**Search over pressure for a prescribed lattice parameter a of LiZnP (half-Heusler)**

The question addressed here is which pressure gives LiZnP (half-Heusler) a lattice parameter a of 5.52 Å, with a tolerance of 0.01 Å. The answer is obtained from PBEsol+D3(BJ) calculations in GPAW. Runs can be carried out at 0, 4, 8 and 12 GPa only.

The search begins at 0 GPa, where the result is 5.60 Å.
The present value is too high. As pressure usually shortens the lattice parameters, the appropriate next setting is 8 GPa. The calculation at this setting gives 5.45 Å.
The straight line through the two latest results crosses the target at about 4.3 GPa. Accordingly, the next run is made at 4 GPa, the closest available setting. It gives 5.52 Å.
The deviation from 5.52 Å is within the tolerance. The search is therefore complete after three runs.